# Matching a wanted maximum zone-centre phonon frequency without LO shift with one of the crystals that contain lithium

Suppose we need a maximum zone-centre phonon frequency without LO shift of 3856 cm⁻¹, within 20 cm⁻¹, and have 11 crystals that contain lithium to choose from. Using r2SCAN+D3(BJ) in the unnamed code, we calculate the maximum zone-centre phonon frequency without LO shift of one candidate after another. Here is the mean nearest-neighbour distance of each candidate, as found in earlier calculations.

| candidate | mean nearest-neighbour distance (Å) |
|---|---|
| LiNbO3 (R-3) | 1.9301 |
| Li2O (antifluorite) | 1.9603 |
| LiCuS (half-Heusler) | 2.3729 |
| LiAsI4 (C2/m) | 2.8834 |
| LiWO3 (R-3c) | 1.9578 |
| LiTaO2 (P6_3/mmc) | 2.1005 |
| LiHO (P4/nmm) | 1.2851 |
| LiMgBi (half-Heusler) | 2.7883 |
| LiTaO3 (cubic perovskite) | 2.1237 |
| KLiSe (P4/nmm) | 2.8456 |
| LiScO2 (R-3m) | 1.8463 |

Earlier results show a rule for crystals that contain lithium: if the mean nearest-neighbour distance is larger, the maximum zone-centre phonon frequency without LO shift is mostly lower. The choice follows this rule.

First comes LiWO3: 831 cm⁻¹. This lies below the target. A crystal with a smaller mean nearest-neighbour distance comes next, namely LiScO2 (1.8463 Å), and the result is 832 cm⁻¹. The result is below the target, so we move to a smaller mean nearest-neighbour distance. The crystal LiHO, at 1.2851 Å, gives 3856 cm⁻¹. That is close enough to the target of 3856 cm⁻¹, so this crystal is the answer.